Using VASP 6.6.1 with PBEsol, 14 films that contain cobalt are screened one at a time for a density of states near the Fermi level of 1.406 states/eV per atom, within 0.040 states/eV per atom. Below are the candidates with their mean nearest-neighbour distance, obtained in earlier calculations.

| candidate | crystal structure | film | mean nearest-neighbour distance (Å) |
|---|---|---|---|
| Al2CoPt(001) | P2_1 | 4.7 Å | 2.402 |
| AlFe3Co2(110) | P4/mmm | 5.9 Å | 2.391 |
| CoReP(010) | Pnma | 7.5 Å | 2.235 |
| CoNi6(100) | C2/m | 14.9 Å | 2.412 |
| CoCuSiGe(010) | Pmc2_1 | 5.7 Å | 2.311 |
| MnCoB4(110) | Pmm2 | 7.1 Å | 1.809 |
| MnCoNiPt(110) | Pmm2 | 6.4 Å | 2.465 |
| Fe3CoB4(001) | – | 8 Å, Co at the surface | 1.899 |
| Co2PdIr(001) | – | 9 Å, Ir at the surface | 2.453 |
| TiTaAl3Co(010) | Amm2 | 3.8 Å | 2.478 |
| Co2B(101) | – | 8 Å, B at the surface | 2.046 |
| FeCoNi(11-20) | P3m1 | 4.9 Å | 2.368 |
| CoNi2Si6(110) | Immm | 12.3 Å | 2.290 |
| CoNiRu(010) | Pmm2 | 5.3 Å | 2.445 |

Guided by earlier results for films that contain cobalt, where a larger mean nearest-neighbour distance mostly came with a higher density of states near the Fermi level, the search picks candidates accordingly. Starting with FeCoNi(11-20) gives a density of states near the Fermi level of 1.248 states/eV per atom. The value is below target. A larger mean nearest-neighbour distance should help, so Co2PdIr(001) (mean nearest-neighbour distance 2.453 Å) was run next and gives 1.425 states/eV per atom. That matches the target of 1.406 states/eV per atom, and the search ends after two runs.